Calculations with PBEsol in VASP 6.6.1 are used to identify the strain along [1-100] under uniaxial stress that brings the volume per atom of Ga3AlAs4 (R3m) to 22.767 Å³, within 0.030 Å³. The set of permitted settings comprises 0, +1.5, +3 and +4.5 % and nothing beyond these.

An initial calculation at +1.5 % yields 22.928 Å³. The result so far is too high. The relation that stretching a crystal usually gives it more volume determines the side on which the search continues, and the calculation at 0 % yields 22.747 Å³. The result is therefore close enough to the target of 22.767 Å³, and the search ends after two runs.